Which of 9 crystals that contain antimony has a band gap of 0.268 eV, within 0.020 eV? Candidates were calculated one after another with BLYP+D3(BJ) in SIESTA.

The mean nearest-neighbour distance of each candidate, known from earlier calculations, is listed in the following table.

| candidate | structure | mean nearest-neighbour distance (Å) |
|---|---|---|
| Mg3Sb2 | P-3m1 | 2.8426 |
| Al2In6SbAsP6 | Cm | 2.4754 |
| Al2Ga2SbAs3 | Amm2 | 2.4870 |
| AlInSbAs | Pmm2 | 2.5874 |
| Al2In2BiSbAs2 | Pmm2 | 2.6037 |
| AlIn3SbP3 | Aem2 | 2.4898 |
| In3SbAs2 | Cmc2_1 | 2.6964 |
| AlGa3TlSb5 | R3m | 2.6938 |
| Ga7Sb4P3 | R3m | 2.4917 |

Guided by earlier results for crystals that contain antimony, candidates were chosen on the basis that a larger mean nearest-neighbour distance mostly goes with a smaller band gap among them. With In3SbAs2 as the first candidate, the band gap is 0.000 eV. Being too low, the value calls for a smaller mean nearest-neighbour distance. For AlIn3SbP3, with 2.4898 Å, the result is 0.268 eV. With this result within the tolerance, the crystal meets the target of 0.268 eV, and no further candidates were examined.